The density of Mn2ReSnC (P4/mmm) is to be brought to 10.944 g/cm³, with a tolerance of 0.010 g/cm³, by varying the biaxial strain in the (001) plane. All values are obtained from MACE-MPA-0 calculations in MACE. Calculations can be carried out at the following settings only: -0.5, 0, +0.5 and +1 %.

At 0 %, the calculation yields 11.034 g/cm³. The next setting is fixed by the observation that stretching a crystal usually lowers its density. As the present value is too high, the run is made at +1 %. It gives 10.857 g/cm³. From a linear estimate based on the last two results, the target should be reached near +0.51 %. The run is therefore made at +0.5 %, the closest setting available, and 10.945 g/cm³ is obtained. This value is accepted, as it lies within the tolerance of the target.